The question was at which share of In replaced by Ga the lattice parameter b of In4Te2SeS (Cm) reached 4.1779 Å, within 0.0100 Å. It was answered with rev-vdW-DF2 calculations in VASP. Runs were available for 0, 25, 50, 75 and 100 %, and only for these.

The run at 75 % came first and yielded 3.9742 Å. The value was below the target. With one run only the direction was unknown, so 100 % was tried next, giving 3.9205 Å.

Going the other way, the next run at 50 % gave 4.0377 Å. The step had been in the right direction but too short. The next run, at 0 %, went further and gave 4.1757 Å. The result lay within the tolerance of the target, so no further runs were made.